Which of 11 films that contain nitrogen has an ionisation energy of 3.148 eV, within 0.100 eV? I worked through them one at a time with PBE calculations in Quantum ESPRESSO. I collected the mean nearest-neighbour distance of the candidates from earlier calculations in this table:

| candidate | crystal structure | film | mean nearest-neighbour distance (Å) |
|---|---|---|---|
| BN(110) | zinc blende | 10.3 Å | 1.53 |
| GaInN2(010) | Pmc2_1 | 17.7 Å | 2.01 |
| YInN2(11-20) | R-3m | 6.9 Å | 2.22 |
| Al2PN(100) | P-4m2 | 8.9 Å | 2.04 |
| B2PN(11-20) | P3m1 | 4.3 Å | 1.60 |
| Sc2AlInN4(11-20) | P3m1 | 6.9 Å | 1.98 |
| Ga3AlN4(010) | Cm | 8.0 Å | 1.89 |
| AlBN2(11-20) | P3m1 | 4.3 Å | 1.58 |
| YScN2(110) | P4/mmm | 7.1 Å | 2.27 |
| ScN(110) | rock salt | 16.0 Å | 2.17 |
| Al5Ga2N7(11-20) | – | 11 Å, Ga at the surface | 1.88 |

For films that contain nitrogen, earlier results show that those with a larger mean nearest-neighbour distance mostly have a lower ionisation energy, so I used that to guide the choice. I started with B2PN(11-20), which gives 5.424 eV. This is too high, so a crystal with a larger mean nearest-neighbour distance is next: ScN(110), with 2.17 Å. It gives 3.315 eV. A linear estimate from the last two results gives a mean nearest-neighbour distance of roughly 2.22 Å, so I went with YInN2(11-20) (2.22 Å), the closest left, and got 3.764 eV. That result for YInN2(11-20) goes against the trend, so the mean nearest-neighbour distance alone doesn't decide it. I continued from this point. Since the value is too high, the next choice is YScN2(110), whose mean nearest-neighbour distance is larger at 2.27 Å. The result is 3.152 eV. So this is the crystal I was looking for.